# Selecting one of the crystals of space group P4/mmm by its elastic constant C11

The question is which of 15 crystals of space group P4/mmm has an elastic constant C11 of 373 GPa, within 20 GPa. I calculate the elastic constant C11 with PET-MAD-S 1.6 in UPET, one candidate at a time.

The table below lists the mean nearest-neighbour distance of each candidate from earlier calculations.

```
candidate   mean nearest-neighbour distance (Å)
BaMg2Pb                                  3.3433
AlIr2W                                   2.6372
NbCu2Ir                                  2.6190
Cs2AuSbBr6                               2.9681
Cd2SbI                                   3.0646
TiTaNbAl5                                2.7886
HfTeF2                                   2.2542
MgSnTeSe                                 2.9697
Ba2InSbO6                                2.1846
InAlN2                                   2.1936
IrWO6                                    1.8820
Ba2ZrPbO6                                2.2822
Rb2NaBiF6                                2.3586
TlPt5Pb                                  2.8084
Cs2HBr                                   3.5208
```

Earlier results for crystals of space group P4/mmm show that those with a larger mean nearest-neighbour distance mostly have a lower elastic constant C11. This relation guides the choice among the candidates.

The first candidate is HfTeF2, with an elastic constant C11 of 220 GPa.

Below the target, so next comes IrWO6, whose mean nearest-neighbour distance is smaller at 1.8820 Å. It gives 377 GPa.

This crystal meets the criterion, so I stopped after two runs.